At which strain along [001] under uniaxial stress does the minimum direct gap of GeSn3O8 (Cmmm) reach 0.268 eV, within 0.020 eV? We answer this with PBE calculations in CP2K. The choice of settings is limited to -3, -2, -1 and 0 %.

We start at 0 % and obtain 0.224 eV. The first result, taken at an end of the range, was too low. This leaves only one direction open. Running with -2 % gives 0.394 eV. The results at -2 % and 0 % lie on either side of the target. The run at -1 %, between them, yields 0.308 eV. The search ends without a setting inside the tolerance. The results for -1 % and 0 %, which are neighbours, enclose the target of 0.268 eV. Of these, -1 % comes closest with 0.308 eV. Drawing a straight line between them gives about -0.5 % for the target.